For Si2GeN4 (P2_1/m), we seek the biaxial strain in the (001) plane at which the band gap comes to 4.637 eV within 0.020 eV, using HSE06@PBE calculations in GPAW. Structural relaxation preceded these calculations and used PBE. Calculations are available only at -0.8, 0, +0.8 and +1.6 %, so the answer must be chosen from these settings.

At 0 %, the starting point, the result is 4.862 eV.
The result lies above the target, but one run cannot tell which way the setting should move. A run at +1.6 % gives 4.640 eV.
The target of 4.637 eV is thereby reached within the tolerance, after two runs in total.